**Finding the biaxial strain in the (100) plane that gives HfTi3O8 (C2/m) the wanted mean nearest-neighbour distance**

For HfTi3O8 (C2/m) I looked for the biaxial strain in the (100) plane that gives a mean nearest-neighbour distance of 1.986 Å, accepting a deviation of up to 0.001 Å. The calculations were done with PBEsol in GPAW. Runs are available only at 0, +1, +2 and +3 %.

A first calculation at +2 % yields 1.979 Å. Status: the value is too low. From physics, stretching a crystal usually moves its atoms apart. I therefore ran +3 % next, which returned 1.986 Å. +3 % meets the target with 1.986 Å, so the search ends after two runs.